A minimum direct gap of 1.131 eV, within 0.100 eV, was sought among 11 crystals that contain antimony by calculating one candidate at a time with r2SCAN in VASP.

The volume per atom of each candidate, as known from earlier calculations, is listed in the following table.

```json
[
  {"candidate": "AlB2SbP2", "structure": "P3m1", "volume per atom (Å³)": 16.809},
  {"candidate": "AlGaIn2Sb3As", "structure": "Amm2", "volume per atom (Å³)": 30.316},
  {"candidate": "Al8Sb4As3P", "structure": "C2", "volume per atom (Å³)": 25.635},
  {"candidate": "NaSbO3", "structure": "R-3", "volume per atom (Å³)": 12.906},
  {"candidate": "GaSb", "structure": "R-3m", "volume per atom (Å³)": 29.127},
  {"candidate": "Al4Bi2SbAs", "structure": "P-42m", "volume per atom (Å³)": 28.920},
  {"candidate": "Ba2BiSbO6", "structure": "R-3", "volume per atom (Å³)": 15.730},
  {"candidate": "Zn2Ge2SbAsP2", "structure": "P1", "volume per atom (Å³)": 22.478},
  {"candidate": "LiSbTe2", "structure": "P-3m1", "volume per atom (Å³)": 28.694},
  {"candidate": "AlGa3Sb3P", "structure": "Pmm2", "volume per atom (Å³)": 26.602},
  {"candidate": "CsLaSb2O7", "structure": "P4/mmm", "volume per atom (Å³)": 15.828}
]
```

The selection was guided by earlier results for crystals that contain antimony, in which a larger volume per atom is mostly accompanied by a smaller minimum direct gap. For Ba2BiSbO6, the first candidate, the calculation gave 3.275 eV. As the value exceeded the target, LiSbTe2, whose volume per atom is larger at 28.694 Å³, was calculated next and gave 1.062 eV. The result matches the target of 1.131 eV, and the search among the crystals was ended.